## A search over the biaxial strain in the (100) plane for a target volume per atom of Sb2Se3 (Pnma)

Using VASP at the PBE+D3(BJ) level, I search for the biaxial strain in the (100) plane that brings the volume per atom of Sb2Se3 (Pnma) to 26.559 Å³, with a tolerance of 0.040 Å³. Calculations were feasible at -1.5, -0.75, 0, +0.75 and +1.5 % and at no other setting.

I start at 0 % and obtain 26.346 Å³. At this point my result was too low. It is known that stretching a crystal usually gives it more volume, so the next setting I chose was +1.5 %, and it yielded 26.794 Å³. A linear estimate from the last two points gives about +0.71 %. I therefore run at +0.75 %, the nearest available setting, and get 26.562 Å³. This is close enough to 26.559 Å³ to meet the tolerance, and I stopped there.

The following table collects these runs in the order I made them.

<table>
<tr><th>strain (%)</th><th>volume per atom (Å³)</th></tr>
<tr><td>0</td><td>26.346</td></tr>
<tr><td>1.5</td><td>26.794</td></tr>
<tr><td>0.75</td><td>26.562</td></tr>
</table>